Calculations with PBEsol in GPAW were run to find the biaxial strain in the (111) plane that brought the in-plane stress of ZnS (zinc blende) to -0.903 GPa within 0.200 GPa. The available runs covered -1, -0.5, +0.5 and +1 %, and nothing in between or beyond.

At -1 %, the initial run yielded -1.642 GPa. Because more stretching needs more tensile stress, and because the value so far was too low, the search continued with +0.5 %. This run gave 0.790 GPa. By linear estimate from the two latest runs, the target lay near -0.54 %. The next run used -0.5 % and gave -0.811 GPa. The result met the target of -0.903 GPa within the tolerance, so no further runs were made.